Matching a wanted longitudinal speed of sound within a set of crystals that contain carbon

Which of 13 crystals that contain carbon has a longitudinal speed of sound of 8.86 km/s, within 0.20 km/s? The longitudinal speed of sound is calculated for one candidate at a time, with PBEsol in Quantum ESPRESSO 7.5. For each candidate, the known mean atomic mass is shown in the table.

\begin{tabular}{lr}
\hline
candidate & mean atomic mass (u) \\
\hline
MgCO3 (R-3c) & 17 \\
HfTaC2 (P4/mmm) & 96 \\
Na2Mg2CS (P4mm) & 23 \\
CO2 (P3\_221) & 15 \\
SnC (wurtzite) & 65 \\
Zr2CO (R-3m) & 53 \\
TiTaC2 (P4/mmm) & 63 \\
Sc6InSnC2 (Fm-3m) & 53 \\
TiC (rock salt) & 30 \\
GeSiC2 (R3m) & 31 \\
Hf2TiC3 (Immm) & 73 \\
Zr2TaC2N (P-3m1) & 67 \\
ZrVC2 (P4/mmm) & 42 \\
\hline
\end{tabular}

We choose candidates using a trend in earlier results for crystals that contain carbon. In these, the longitudinal speed of sound is mostly lower when the mean atomic mass is higher. First, Hf2TiC3 is calculated. The result is 6.86 km/s. The result is below the target. The next choice is ZrVC2, with a lower mean atomic mass of 42 u. It gives 8.86 km/s. This crystal is the one we looked for. The search ends here.